Which of 11 crystals that contain hafnium has a density of states near the Fermi level of 0.121 states/eV per atom, within 0.030 states/eV per atom? We calculate the density of states near the Fermi level candidate by candidate with PBE in the unnamed plane-wave code. Before the search starts, we list the mean nearest-neighbour distance of each candidate from earlier calculations.

| candidate | structure | mean nearest-neighbour distance (Å) |
|---|---|---|
| Hf2PbC | P6_3/mmc | 2.51 |
| HfNbCN | R3m | 2.25 |
| HfCoSi2 | Pmmm | 2.68 |
| Hf4Co3Ni | Im-3m | 2.75 |
| HfNi2 | cubic Laves | 2.59 |
| CaMgHf2P4 | P4/mmm | 2.67 |
| LuHf | WC type | 3.25 |
| HfSi | Cmmm | 2.72 |
| HfTa2Mo2C5 | C2/m | 2.18 |
| Hf2Ge2TeO | P4mm | 2.63 |
| HfNbGeO6 | Imm2 | 2.11 |

Earlier results for crystals that contain hafnium show that those with a larger mean nearest-neighbour distance mostly have a higher density of states near the Fermi level. This guides the choice of the next candidate.

1. We start with HfCoSi2. The calculation gives 0.580 states/eV per atom.
2. Since the result is too high, we go to a smaller mean nearest-neighbour distance: HfNbCN, at 2.25 Å, gives 0.340 states/eV per atom.
3. The result lies above the target. We move to a smaller mean nearest-neighbour distance and choose HfNbGeO6 (2.11 Å), which yields 0.101 states/eV per atom.

With its value inside the tolerance around the target of 0.121 states/eV per atom, this crystal completes the search after three runs.